Tuning the share of P replaced by As to reach a chosen formation energy in CaHgP (P-62m)

The goal is a formation energy of −0.577 eV/atom for CaHgP (P-62m), within 0.005 eV/atom. We look for the share of P replaced by As that gives it. The runs use PBE in VASP. Nothing between the listed points is computed. The available settings are 0, 33.3, 66.7 and 100 %.

We start at 66.7 %. The result is −0.592 eV/atom. Too low. With only one point, the direction is unclear. A second run at 33.3 % gives −0.569 eV/atom. So no available setting meets the target of −0.577 eV/atom. The neighbours 33.3 % and 66.7 % bracket it. Both results miss the tolerance. The nearer one is 33.3 %, giving −0.569 eV/atom. A linear estimate puts the target at about 45 %.